Here we look for a crystal among 11 crystals that contain iodine with a refractive index of 2.771, within 0.050, calculating the refractive index with PBE+D3(BJ) in the unnamed plane-wave code candidate by candidate.

The table below lists the minimum direct gap of each candidate, taken from earlier calculations.

| candidate | structure | minimum direct gap (eV) |
|---|---|---|
| CaPb3I8 | P-3m1 | 2.8 |
| Au2IBr | I4_1md | 1.9 |
| CdPbI4 | P3m1 | 2.2 |
| BeIBr | Ima2 | 4.5 |
| Sc2I3Br3 | R3 | 2.3 |
| LiAsI4 | C2/m | 1.5 |
| BiSI | Pnma | 1.8 |
| ZrHfI8 | P2 | 1.9 |
| SbI3 | R-3 | 2.0 |
| BiSbS2I2 | Pmn2_1 | 1.7 |
| LiYI2F2 | R3m | 1.7 |

Among crystals that contain iodine, a larger minimum direct gap has mostly gone with a lower refractive index in earlier results. That is a useful guide for picking the next candidate.

A first calculation for BeIBr yields a refractive index of 1.864. That is too low, so the next candidate has a smaller minimum direct gap: Sc2I3Br3, with 2.3 eV. It gives 2.214. That is below the target. Next comes LiAsI4, with a smaller minimum direct gap of 1.5 eV, and it gives 2.763. The result falls within the tolerance, so this crystal is the answer and no more candidates need checking.